The task is to find the strain along [1-100] under uniaxial stress at which MoS2 (P6_3/mmc) has an electronic permittivity of 12.798. A deviation of 0.010 is allowed. Each run is a calculation with PBE+D3(BJ), done in VASP. The runs can be done at -2, -1, 0, +1 and +2 %. No other settings are possible.

The first setting is +2 %. The value there is 12.871.

Since the first run sits at the end of the range and gives a value that is too high, only one direction is open. We try 0 %. This gives 12.738.

The last two runs define a straight line. On it, the target lies at roughly +0.9 %. The closest setting we can use is +1 %, which gives 12.797.

This meets the target of 12.798 within the tolerance. The search took three runs.